This section looks for the biaxial strain in the (11-20) plane that gives KIn9Ni2 (P6/mmm) a density of 6.670 g/cm³, allowing a tolerance of 0.010 g/cm³. The calculations were carried out with PET-OMat-S in UPET 0.3.1. It should be said that runs could only be carried out at -2, -1, 0, +1 and +2 %, and no intermediate settings were considered.

At 0 %, the first calculation gives 6.601 g/cm³.

It is known that stretching a crystal usually lowers its density. As the result up to this point was too low, this pointed towards -1 %, which gave 6.675 g/cm³.

As this falls within the tolerance, no further runs were needed.

Interpolation between the runs places exactly 6.670 g/cm³ at about -0.93 %.